## Selection among films with (010) faces that contain oxygen by ionisation energy

Calculations with PBE in VASP are used to find, among 9 films with (010) faces that contain oxygen, one with an ionisation energy of 4.9 eV within 0.1 eV. Each calculation treats a single candidate. The band gap of each candidate is known from earlier calculations and is listed in the following table.

| candidate | crystal structure | film | band gap (eV) |
|---|---|---|---|
| HfSnO4(010) | P2_1/m | 3.5 Å | 2.800 |
| TaPO(010) | P2_1/c | 5.7 Å | 0.172 |
| La2S2O(010) | Pnma | 6.1 Å | 2.150 |
| NaNO2(010) | Imm2 | 5.5 Å | 2.587 |
| MgHf2O5(010) | Cmcm | 10.4 Å | 3.555 |
| Mg3Zn2O5(010) | Immm | 8.6 Å | 2.353 |
| Li3Zn2SbO6(010) | C2/m | 9.2 Å | 2.344 |
| Si2TeC2O7(010) | – | 8 Å, Te at the surface | 1.582 |
| Mg3CdO4(010) | Cm | 6.7 Å | 2.066 |

Earlier results for films with (010) faces that contain oxygen show that those with a larger band gap mostly have a higher ionisation energy. This guides the choice of the next candidate. Starting with Li3Zn2SbO6(010), one obtains 5.7 eV. Being above the target, the result points to a crystal with a smaller band gap. For Si2TeC2O7(010), with 1.582 eV, the calculation gives 5.3 eV. The value lies above the target. Choosing a smaller band gap, the next candidate is TaPO(010) at 0.172 eV, giving 4.8 eV. This is the crystal that was looked for, and the search stops here.